Search among 12 crystals that contain iridium for one with a formation energy of -0.62 eV/atom, with a tolerance of 0.03 eV/atom. The formation energy of each candidate is calculated in turn, with LDA in VASP. Known mean atomic mass for all candidates:

| candidate | structure | mean atomic mass (u) |
|---|---|---|
| TaCoIrRu | Pmmm | 133 |
| NiIr2 | Immm | 148 |
| Ir3MoO8 | C2/m | 67 |
| Ti3Ir3Si2Ge | P-62m | 94 |
| LiIr2Si | Heusler | 105 |
| IrW | P4/mmm | 188 |
| Ti2CuIr | P2_1/m | 88 |
| NiIr2Si6 | P-3m1 | 68 |
| TaCo2Ir | P4/mmm | 123 |
| ZrAgIr4 | F-43m | 161 |
| CoNi2IrSi8 | C2/m | 49 |
| NiPd2IrSi4 | Pm | 72 |

Guiding the choice: in earlier results for crystals that contain iridium, those with a higher mean atomic mass mostly had a higher formation energy.

1. First candidate: Ti3Ir3Si2Ge, with a formation energy of -0.90 eV/atom.
2. The result lies below the target, so the search moves to a higher mean atomic mass. TaCo2Ir, at 123 u, gives -0.45 eV/atom.
3. A linear estimate from the last two results places the target near a mean atomic mass of 112 u. The closest remaining candidate is LiIr2Si (105 u), which gives -0.73 eV/atom.

Ending the search at this point. The runs made so far, read together with the search rule, place the mean atomic mass of the wanted crystal between 105 u and 123 u. No candidate left untried has a mean atomic mass in that interval. The nearest we came was LiIr2Si's value of -0.73 eV/atom.